### Tuning ScPb2SbO6 (P4/mmm) to a wanted band gap by varying the biaxial strain in the (100) plane

At what biaxial strain in the (100) plane does ScPb2SbO6 (P4/mmm) reach a band gap of 2.66 eV, to within 0.01 eV? Calculations with r2SCAN+rVV10 in the unnamed code can settle this. Only the following settings are available for the runs: 0, +1.2, +2.4 and +3.6 %.

The run at 0 % is the starting point, and it yields 2.74 eV. Too high on the first try, and that try was already at one end of the range. So the remaining candidates all lie on one side, and the next run uses +1.2 %, giving 2.66 eV. The result is within the tolerance around the target, which ends the search after two runs.